Target: minimum optical phonon frequency of ZrSe2 (CdI2 type) equal to 125.12 cm⁻¹ (tolerance 0.60 cm⁻¹). Varied: pressure. Method: LDA, SIESTA. Runs exist for 0, 0.5, 1 and 2 GPa only. Other settings are not covered.

A first calculation at 0 GPa gives 121.15 cm⁻¹. The search started at an end of the setting range. That run gave a value below the target, so the remaining candidates all lie on one side of it. 0.5 GPa is next and gives 124.83 cm⁻¹. The result matches 125.12 cm⁻¹ within the tolerance. The search ends after two runs.